**Tuning the volume per atom of TiO (P-62m) by share of Ti replaced by Zr**

This search determines the share of Ti replaced by Zr that brings the volume per atom of TiO (P-62m) to 12.7 Å³, within 0.1 Å³. Calculations use HSE06 and are performed in the unnamed plane-wave code. Runs are available only at the following settings: 0, 16.7, 50, 83.3 and 100 %.

First run: setting 83.3 %, result 12.3 Å³. The value is too low, and the direction of change is not yet known. A second run at 100 % gives 12.7 Å³. The result agrees with the target of 12.7 Å³ within the tolerance. The search is complete after two runs.